# Screening crystals that contain magnesium for a specified minimum direct gap

With r2SCAN in the unnamed code, 11 crystals that contain magnesium are calculated one at a time until a minimum direct gap within 0.1 eV of 3.2 eV is found.

The volume per atom of each candidate is known from earlier calculations and is listed below.

```
candidate        structure  volume per atom (Å³)
MgBe2P2              P-3m1                  14.3
Mg3Zn2Hg3Se8          Cmm2                  26.5
Mg2GaAgSe4           I-42m                  25.6
MgZn2P2              P-3m1                  17.3
MgCdTe2              I-42d                  34.5
Mg2Zn2HgSe5          I-4m2                  25.4
Mg2ZrTiO6             I4mm                  13.5
MgTiO3                 R-3                  10.2
Mg2Si         antifluorite                  21.2
Mg3As2               P-3m1                  21.2
Mg2CdO3              P-3m1                  10.5
```

Among crystals that contain magnesium, earlier calculations indicate that a larger volume per atom usually goes with a smaller minimum direct gap, and the search is guided accordingly. The search starts with Mg3As2, which gives 1.7 eV. Since the value lies below the target, MgTiO3 is chosen for its smaller volume per atom of 10.2 Å³. Its result is 4.1 eV. The last two results, taken on a straight line, point to a volume per atom of about 14.3 Å³. The next candidate is therefore MgBe2P2 (14.3 Å³), giving 3.1 eV. This crystal meets the target of 3.2 eV, which concludes the search after three runs.